## Searching crystals that contain gallium for a target maximum zone-centre phonon frequency without LO shift

Using LDA in GPAW, we look through 11 crystals that contain gallium one by one for a maximum zone-centre phonon frequency without LO shift of 244.6 cm⁻¹, within 4.0 cm⁻¹.

We already have the mean nearest-neighbour distances of all the candidates from earlier work:

```
candidate,mean nearest-neighbour distance (Å)
GaAuTe2 (P3m1),2.6298
AlGaPN (P3m1),2.0227
Ga2Pd (antifluorite),2.5284
VGa (P4/mmm),2.6037
GaInAs2 (P3m1),2.4847
Ga2SbAs (P-4m2),2.5038
GaSb (zinc blende),2.6192
GaAs (wurtzite),2.4353
ZnGaNiBi (P3m1),2.4341
GaInSb2 (P3m1),2.6638
GaInSeS (R3m),2.4783
```

In earlier work on crystals that contain gallium, the maximum zone-centre phonon frequency without LO shift has generally been lower where the mean nearest-neighbour distance is larger, so we pick candidates with that in mind.

For ZnGaNiBi, the first candidate, the calculated maximum zone-centre phonon frequency without LO shift is 257.6 cm⁻¹. The result is too high. Choosing a larger mean nearest-neighbour distance, we take GaAs, whose mean nearest-neighbour distance is 2.4353 Å, and get 274.9 cm⁻¹. For GaAs, the result moves away from the target, which the rule of thumb did not lead us to expect. Other factors besides the mean nearest-neighbour distance must play a part, so the search goes on. Since the value is too high, a crystal with a larger mean nearest-neighbour distance comes next. That is GaInSeS, at 2.4783 Å, and it yields 314.1 cm⁻¹. With GaInSeS, the result moves further from the target rather than closer, so the mean nearest-neighbour distance alone cannot guide the search. We keep going. Since the value is too high, a crystal with a larger mean nearest-neighbour distance comes next. That is Ga2Pd, at 2.5284 Å, and it yields 187.1 cm⁻¹. The last two results, taken on a straight line, reach the target at a mean nearest-neighbour distance of approximately 2.5057 Å. The candidate closest to this value is Ga2SbAs (2.5038 Å), for which the result is 245.8 cm⁻¹. This crystal is the one sought, which ends the search after five runs.